# Zr2Pb2N3F3 (Pmmm): pressure required for a given volume per atom

For Zr2Pb2N3F3 (Pmmm), the volume per atom is to be brought to 14.324 Å³, within 0.080 Å³, by choice of pressure. Each run is a calculation with PBE in the unnamed plane-wave code. Runs can be carried out at 0, 5, 10 and 15 GPa and at no other setting.

A first calculation at 0 GPa returns 15.423 Å³.

The current result is too high. It is known that pressure lowers the volume per atom. The search therefore moves to 10 GPa, which yields 14.316 Å³.

The deviation from the target 14.324 Å³ is within the tolerance. The search ends here.